### Target volume per atom for Al3AsP2 (P3m1): search over biaxial strain in the (0001) plane

Task: find the biaxial strain in the (0001) plane at which the volume per atom of Al3AsP2 (P3m1) reaches 21.198 Å³, within 0.040 Å³. Each run calculates the volume per atom with GFN1-xTB in tblite. Runs are possible only at -2.4, -1.6, -0.8 and 0 %.

A first run at -1.6 % yields 20.970 Å³. The value is too low, and stretching a crystal usually gives it more volume. The next setting is therefore -0.8 %, with a result of 21.213 Å³. The result lies within the tolerance of the target, and the search stops after two runs. By interpolation, the setting for exactly 21.198 Å³ is about -0.849 %.